**Picking out one of the crystals that contain silicon by its mean nearest-neighbour distance**

The question is which of 13 crystals that contain silicon reaches a mean nearest-neighbour distance of 2.530 Å, give or take 0.030 Å. Each candidate gets its own SevenNet-0 calculation in SevenNet.

For guidance, this is the known mean atomic mass of each candidate:

```
candidate   structure  mean atomic mass (u)
SiGeSn2         P-4m2                 84.53
Cd2SiSnN4          Pc                 53.46
CaIrSi3          I4mm                 63.31
Nb4NiSi        P4/mcc                 76.40
Ir2SiGe       Heusler                121.29
Mg2SiGeSe6         R3                 62.32
Pd5PtSi3         Amm2                 90.16
TaVSi2As2        P4mm                 72.98
Ca2SiO4         P-3m1                 24.61
HfTiSi2O8        Cmmm                 34.21
SiSn2CO8         P3m1                 33.79
CoSiGe         P4/mmm                 53.22
Si5Ge3           Pmm2                 44.79
```

For crystals that contain silicon, a higher mean atomic mass has mostly gone with a larger mean nearest-neighbour distance in earlier results, so that's a useful guide here.

The first candidate is SiGeSn2, which gives 2.636 Å. Since the result is above the target, we pick Nb4NiSi with its lower mean atomic mass of 76.40 u. That gives 2.584 Å. Fitting a straight line through the last two results, we'd want a mean atomic mass of roughly 67.96 u. CaIrSi3 comes closest among the rest at 63.31 u. It gives 2.521 Å. So the search stops here: this crystal is the one, found after three runs.